The aim is to find the thickness of a hydrogen-capped film with (11-20) faces that gives Si3Sn (P3m1) a minimum direct gap of 2.64 eV, to within 0.08 eV. Runs with r2SCAN in the unnamed code settle the question. Runs are available only at the following settings: 4, 6, 8 and 10 Å.

The search starts at 8 Å, which gives 2.15 eV.

The value is below the target, and a single run cannot tell the direction. A second run at 6 Å gives 2.62 eV. This result is close enough to the target of 2.64 eV, and the search stops after two runs.